We searched for the pressure that gave Nb (bcc) a change in volume per atom of -2.41 %, within 0.30 %. The calculations used PBEsol in the unnamed code. The available settings were 5, 10, 15 and 20 GPa. No others could be used.

The first run was at 15 GPa. It gave -6.97 %. This was too low. With one run only, the direction was unknown. A run at 20 GPa gave -8.85 %. Fitting a straight line to the last two points gave about 2.9 GPa. At 5 GPa, the nearest available setting, the value was -2.61 %. The target was -2.41 %, and this result fell within the tolerance. The search ended.